## Search over pressure for a set band gap in GaInO3 (C2/m)

This entry looks for the pressure at which GaInO3 (C2/m) has a band gap of 3.59 eV, within 0.02 eV. The runs use GLLB-SC in GPAW. The geometries used here come from an earlier relaxation with PBE. The settings that can be computed are 0, 2.5, 5 and 10 GPa.

The search starts at 2.5 GPa. The result there is 3.71 eV. The value is above the target. A second run at 10 GPa is needed to find the direction. It gives 3.94 eV.

A linear estimate from the last two runs puts the target near -1.4 GPa. The run is made at 0 GPa, the closest available setting. The result is 3.58 eV. That is within the allowed distance from 3.59 eV. The search is complete.